At which biaxial strain in the (001) plane does the density of HfO2 (rutile) come to 9.094 g/cm³, within 0.030 g/cm³? This is determined below with MACE-MPA-0 in MACE. The settings considered here are restricted to 0, +1.2, +2.4 and +3.6 %.

The search is begun at +2.4 %, where 8.851 g/cm³ is found. It is known that stretching a crystal usually lowers its density. With the current value too low, the calculation was therefore repeated at +1.2 %, which yielded 8.999 g/cm³.

From a straight line through the two most recent results, the target is expected at about +0.4 %. The run is made at 0 %, the nearest available setting, and gives 9.147 g/cm³. Between the neighbouring settings 0 % and +1.2 %, the computed values pass the target of 9.094 g/cm³, but neither is within the tolerance. The smallest deviation is found for 0 %, at 9.147 g/cm³. Interpolating linearly between the two gives an estimate of about +0.4 % for the target.